At which share of S replaced by Se does Zn2CdHgS4 (Pm) have a formation energy of -0.6505 eV/atom, within 0.0100 eV/atom? The calculations below, done with LDA in CP2K 2026.2, answer this. We can only run the calculations at 0, 25, 50, 75 and 100 %.

At 100 %, the first run gives -0.4964 eV/atom. With the first run at the limit of the range giving a value that was too high, every remaining setting lies on one side of it. Next in line was 50 %, which gave -0.5772 eV/atom.

The linear estimate from the last two runs is about 5 %. The closest setting available is 0 %, giving -0.6721 eV/atom. The target lies between the results at 0 % and 50 %, so the next run is at 25 %, between them. It gives -0.6118 eV/atom. Between the neighbouring settings 0 % and 25 %, the result crosses -0.6505 eV/atom, but neither one is within the tolerance. So no available setting meets the target. The closest result is -0.6721 eV/atom, from 0 %. Linear interpolation puts -0.6505 eV/atom at about 9 %.

All runs described above are listed below in the order they were made.

| share replaced (%) | formation energy (eV/atom) |
|---|---|
| 100 | -0.4964 |
| 50 | -0.5772 |
| 0 | -0.6721 |
| 25 | -0.6118 |